The question addressed here is which of 13 crystals that contain indium has an effective electron mass of 0.47 mₑ, within 0.02 mₑ. The effective electron mass is calculated with GLLB-SC in GPAW 26.7.0 for one candidate at a time. The calculations start from crystal structures that had already been relaxed with r2SCAN. For each of the candidates, the minimum direct gap is known from previous calculations, as summarised in the table that follows.

<table>
<tr><th>candidate</th><th>structure</th><th>minimum direct gap (eV)</th></tr>
<tr><td>InAlSb2</td><td>I-42d</td><td>1.2</td></tr>
<tr><td>Al3InAs2P2</td><td>Pmm2</td><td>2.3</td></tr>
<tr><td>InBO3</td><td>R-3c</td><td>5.7</td></tr>
<tr><td>MgIn4HgS8</td><td>F-43m</td><td>2.2</td></tr>
<tr><td>Ga5InN6</td><td>Cm</td><td>2.3</td></tr>
<tr><td>AlGaIn2P4</td><td>P-4m2</td><td>2.3</td></tr>
<tr><td>Na3InF6</td><td>Fm-3m</td><td>9.8</td></tr>
<tr><td>Al2GaInSe6</td><td>Cm</td><td>2.5</td></tr>
<tr><td>In2Se3</td><td>Pnma</td><td>1.9</td></tr>
<tr><td>AlGa2In3P6</td><td>Pm</td><td>2.1</td></tr>
<tr><td>In2O3</td><td>Fdd2</td><td>2.2</td></tr>
<tr><td>Sc3InO6</td><td>Pm</td><td>5.3</td></tr>
<tr><td>AlIn3AsP3</td><td>P3m1</td><td>1.3</td></tr>
</table>

Among crystals that contain indium, a larger minimum direct gap has mostly gone together with a larger effective electron mass in earlier results, which provides a guide for the search.

The first candidate is Na3InF6, and its effective electron mass is calculated to be 0.75 mₑ. Because the value exceeds the target, InBO3 is tried next, since its minimum direct gap of 5.7 eV is smaller. It returns 0.46 mₑ. It follows that this is the crystal being looked for, found after two runs.